**Ionisation energy across films that contain chlorine**

There are 13 films that contain chlorine to choose from. We want one whose ionisation energy is 7.648 eV, to within 0.100 eV. The ionisation energy is calculated for each candidate in turn, with GPAW at the PBE0@PBE level. Structure relaxation was done separately, with PBEsol.

The table below shows the band gap for each candidate. These values come from earlier calculations.

| candidate | crystal structure | film | band gap (eV) |
|---|---|---|---|
| CsMgCl3(10-10) | P6_3/mmc | 18.7 Å | 7.192 |
| Mg2PCl(11-20) | P-6m2 | 6.7 Å | 3.131 |
| KCl(001) | rock salt | 12.4 Å | 7.027 |
| Rb2LiRhCl6(10-10) | P-3m1 | 11.9 Å | 4.178 |
| RbKCl2(11-20) | R-3m | 9.0 Å | 6.346 |
| AgBiSCl2(100) | Cmcm | 6.0 Å | 3.690 |
| BaCl2(10-10) | P-62m | 13.8 Å | 6.849 |
| Na2BrCl(110) | P4/mmm | 14.4 Å | 6.600 |
| LiAgCl2(11-20) | R-3m | 3.7 Å | 6.127 |
| RbBa2PCl2(11-20) | P-6m2 | 8.9 Å | 2.201 |
| K2PtCl6(110) | Fm-3m | 13.7 Å | 3.935 |
| BaSrH2Cl2(100) | – | 9 Å, Sr at the surface | 5.886 |
| BaPbH2Cl2(100) | – | 9 Å, Pb at the surface | 3.631 |

Earlier results for films that contain chlorine show a trend. Those with a larger band gap mostly have a higher ionisation energy. We use this to guide the choice. The first candidate is AgBiSCl2(100). Its ionisation energy comes out as 7.335 eV. Below target. The next choice is Rb2LiRhCl6(10-10), with a larger band gap of 4.178 eV. Its result is 6.797 eV. Rb2LiRhCl6(10-10) went the wrong way. The band gap alone does not decide the outcome. Since the value is too low, we look for a larger band gap. BaSrH2Cl2(100) has 5.886 eV. It gives 6.735 eV. The result for BaSrH2Cl2(100) moved away from the target, against the rule of thumb. So the band gap is not all that matters. Since the value is too low, we look for a larger band gap. KCl(001) has 7.027 eV. It gives 7.663 eV. This is the crystal the search was after. It took four runs to find it.